Calculations with r2SCAN in the unnamed plane-wave code were run one candidate at a time to find which of 16 crystals of space group C2/m gives a mean nearest-neighbour distance of 2.1464 Å within 0.0400 Å. The mean atomic mass of each candidate was already known and is listed below.

```
candidate   mean atomic mass (u)
Cu3Au5Sn8                    133
ZrHf2Ti2N5                    61
Nb3WO8                        49
Mg2As2O7                      28
Sc2S3                         37
TaW6                         183
Co8BC3                        43
WMo                          140
NbCo4Mo                       71
In2S3                         65
Mg2CdHg3O6                    72
MoPb2O5                       74
Mg2CuHg3O6                    67
Hf3Ti4N7                      59
ZnGeO3                        37
YScGa6N8                      42
```

Previous results for crystals of space group C2/m had shown that a higher mean atomic mass was mostly accompanied by a larger mean nearest-neighbour distance, and the next pick was based on this.

Cu3Au5Sn8 was calculated first. Its mean nearest-neighbour distance came out at 2.6982 Å.

With the result too high, the search moved to a lower mean atomic mass: ZrHf2Ti2N5 (61 u), which gave 2.1810 Å.

The requirement was met, and no further crystals were examined.